## Finding the share of Ni replaced by Au that gives NiS (NiAs type) its target lattice parameter c

The question for NiS (NiAs type) is at which share of Ni replaced by Au its lattice parameter c reaches 5.1117 Å, within 0.0050 Å. We are answering it with PBEsol calculations in VASP 6.6.1. We can carry out the calculations at 0, 5.56, 8.33 and 16.67 %, and at no other settings.

Starting from 0 %, we get 5.0753 Å. A value that is too low from the very end of the range narrows things down to one side. Our next run therefore used 8.33 %, and it returned 5.1334 Å.

Drawing a straight line through the last two results puts the target near 5.2 %. We ran the closest available setting, 5.56 %, and got 5.1106 Å. We are now within the tolerance of the target, so no further runs are needed. In total the search took three runs.